Calculations with PBE in Quantum ESPRESSO were run to find the pressure that brings the volume per atom of Sr2Cl2O (Cmmm) to 23.7 Å³, within 0.1 Å³. Only the following settings are available for the runs: 0, 1.5, 3 and 6 GPa.

The search begins at 0 GPa, which gives 24.6 Å³. It is known that pressure lowers the volume per atom. As the current value is too high, the next setting is 1.5 GPa, and it gives 23.7 Å³. The target of 23.7 Å³ is met within the tolerance, and no further runs are needed.